## Finding a crystal with a set minimum direct gap among crystals of space group C2/c

I search 12 crystals of space group C2/c for a minimum direct gap of 2.30 eV ± 0.10 eV, calculating one candidate after another with PBEsol in GPAW.

I start from the volumes per atom of the candidates, which earlier calculations provide:

```json
[
  {"candidate": "SiGe", "volume per atom (Å³)": 21.4},
  {"candidate": "LuTaO4", "volume per atom (Å³)": 11.7},
  {"candidate": "PdAs2", "volume per atom (Å³)": 19.3},
  {"candidate": "MgSiO3", "volume per atom (Å³)": 10.9},
  {"candidate": "Li7TaAs4", "volume per atom (Å³)": 18.4},
  {"candidate": "CaTiSiO5", "volume per atom (Å³)": 11.5},
  {"candidate": "FeSbO2F2", "volume per atom (Å³)": 13.0},
  {"candidate": "Ta2O5", "volume per atom (Å³)": 12.0},
  {"candidate": "Ge2SnO6", "volume per atom (Å³)": 13.5},
  {"candidate": "CsGaTe2", "volume per atom (Å³)": 38.5},
  {"candidate": "NiAs2", "volume per atom (Å³)": 17.1},
  {"candidate": "NaSbS2", "volume per atom (Å³)": 22.9}
]
```

For crystals of space group C2/c, earlier results show volume per atom and minimum direct gap mostly moving in opposite directions: a larger volume per atom usually means a smaller minimum direct gap. I pick candidates accordingly.

First, CaTiSiO5: 3.17 eV.

That is too high, so I turn to a crystal with a larger volume per atom: NiAs2, at 17.1 Å³. It gives 0.50 eV.

A linear estimate places the target at about 13.3 Å³ in volume per atom. Among the remaining crystals, Ge2SnO6 (13.5 Å³) is nearest. Its result is 2.27 eV.

This is the crystal I was looking for, so the search ends here.